At which strain along [110] under uniaxial stress does the density of Rh (fcc) reach 12.03 g/cm³, within 0.01 g/cm³? This is determined here through CHGNet 0.3.0 calculations in the chgnet package. Calculations are available only at the following settings: -1, 0, +1 and +2 %.

The search begins at 0 %, which gives 12.00 g/cm³. At this stage the result is too low. It is known that stretching a crystal usually lowers its density. The search therefore moves to -1 %, where the value is 12.03 g/cm³. The target is thereby reached within the tolerance, which ends the search after a total of two runs.